Target: a volume per atom of 9.40 Å³ for GeO2 (rutile), within 0.03 Å³. The biaxial strain in the (001) plane is varied in rigid-ion Morse runs with LAMMPS 22 Jul 2025. We can run at -1.5, 0, +1.5 and +3 % only.

The first run, at +1.5 %, gives 9.60 Å³.
Because stretching a crystal usually gives it more volume, a value that is too high points to -1.5 % as the next setting. It gives 9.22 Å³.
A straight line through the last two runs reaches the target at about -0.1 %. The nearest available setting, 0 %, gives 9.40 Å³.
This meets the target of 9.40 Å³ within tolerance, and no further runs are needed.